**Finding a crystal with a target mean nearest-neighbour distance among crystals that contain manganese**

I ask which of 10 crystals that contain manganese has a mean nearest-neighbour distance of 1.8756 Å, within 0.0300 Å, and calculate the mean nearest-neighbour distance one candidate at a time with PET-OMat-S in UPET.

Each candidate's mean atomic mass is known in advance, as listed in the following table.

| candidate | structure | mean atomic mass (u) |
|---|---|---|
| Mn6Cd2CN | P4/mmm | 58 |
| CsMnI3 | P6_3/mmc | 114 |
| MgMnF6 | Fm-3m | 24 |
| Sr2MnSnO6 | P4/mmm | 44 |
| LaMnFeGe2 | I-4m2 | 79 |
| MnP4 | P-1 | 36 |
| MnZn6 | Cmmm | 64 |
| Mn4Al8Co2CuAu | Fmmm | 51 |
| Mn2Pt2SnSb | R3m | 123 |
| MnSe2O6 | P2_1/c | 34 |

Earlier results for crystals that contain manganese show that those with a higher mean atomic mass mostly have a larger mean nearest-neighbour distance. I use this trend to guide the choice of the next candidate.

Mn4Al8Co2CuAu is calculated first and gives 2.5470 Å. Since the value is too high, the next candidate should have a lower mean atomic mass. I take MgMnF6 (24 u), which yields 1.8555 Å. The value agrees with 1.8756 Å within the tolerance, so this crystal is the answer to the search.